Find the share of Y replaced by Ga for which the mean nearest-neighbour distance of YCuO2 (P6_3/mmc) equals 1.920 Å, within 0.002 Å. The calculations use PBEsol and run in Quantum ESPRESSO 7.5. A calculation is possible at 0, 25, 50, 75 and 100 %, but at no other setting.

The first run is at 75 %. It gives 1.885 Å. We are too low, but one run cannot show the way. The next run is at 25 %. It gives 1.899 Å. The last step went the right way, but not far enough. So the next run is at 0 %, further on. It gives 1.919 Å. That is within the tolerance, and no further run is needed.